In this exercise we search among 8 crystals that contain carbon for one whose minimum direct gap is 1.913 eV within 0.200 eV. Each candidate is calculated in turn with vdW-DF-cx in VASP.

We begin with the mean atomic mass, already known for each candidate and collected in the table.

| candidate | mean atomic mass (u) |
|---|---|
| NaZnCO3F (P-6m2) | 24 |
| SnC (zinc blende) | 65 |
| TiC (zinc blende) | 30 |
| HfTiSi2C4 (P3m1) | 41 |
| HfC (zinc blende) | 95 |
| GeSiC2 (P-4m2) | 31 |
| SiC (zinc blende) | 20 |
| CO2 (P4_2/mnm) | 15 |

For crystals that contain carbon, earlier results indicate that mean atomic mass and minimum direct gap mostly run against each other. A higher mean atomic mass tends to mean a smaller value of minimum direct gap, and we let this steer the search.

We start with SnC, for which the calculation gives 0.704 eV.

The value lies below the target, so the next candidate should have a lower mean atomic mass. We take HfTiSi2C4, with 41 u, and obtain 1.011 eV.

This is too low, so we turn to a crystal with a lower mean atomic mass: GeSiC2, whose mean atomic mass is 31 u. It gives 1.854 eV.

This is the crystal we were looking for, and it took three runs to find it.